**Finding the share of Si replaced by C that gives Si (diamond) its desired density**

Calculations with PBEsol, performed in GPAW 26.7.0, are used to locate the share of Si replaced by C at which Si (diamond) has a density of 3.16 g/cm³, within 0.06 g/cm³. Calculations are available only at the following settings: 0, 25, 50, 75 and 100 %.

An initial run is made at 100 %, and it gives 3.56 g/cm³.

With the extreme setting of the first run giving too high a result, every remaining candidate lay on a single side of it. Of these, 75 % was tried next, and the calculation returned 3.35 g/cm³.

Drawing a straight line through the last two points places the target near 52 %. The run is made at 50 %, the nearest possible setting, and returns 3.20 g/cm³.

The result falls within the tolerance, which concludes the search.